Picking one of the crystals of three elements by its density

The task is to find, among 12 crystals of three elements, a crystal whose density is 10.4 g/cm³ within 0.3 g/cm³. The calculations use MACE-MPA-0 in MACE. They are done one candidate at a time. The mean atomic mass is available for all candidates:

| candidate | structure | mean atomic mass (u) |
|---|---|---|
| SrGaSn | P6_3/mmc | 92.0 |
| InCo2Sb | P2_1 | 88.6 |
| TiAlCu | I4mm | 46.1 |
| GaIn3Pt2 | P-4m2 | 134.1 |
| CuSnO2 | P4/nmm | 53.6 |
| AlIn3O6 | R32 | 46.7 |
| Al6C3O2 | R-3m | 20.9 |
| Li4ZnP2 | R-3m | 22.2 |
| MnFe2Ni3 | P2/m | 57.1 |
| CuAg2Sn | Heusler | 99.5 |
| ZnSnO3 | R-3 | 46.4 |
| Cd3HgO4 | C2/m | 75.2 |

For crystals of three elements, mean atomic mass and density tend to rise together. A higher mean atomic mass mostly means a higher density. This trend steers the search.

We start with TiAlCu. The result is 5.3 g/cm³. Below the target, so we move to a higher mean atomic mass. CuAg2Sn (99.5 u) yields 9.2 g/cm³. The last result is too low. So the next candidate has a higher mean atomic mass: GaIn3Pt2, at 134.1 u. It gives 10.3 g/cm³. This is the crystal we wanted. No further candidates are needed.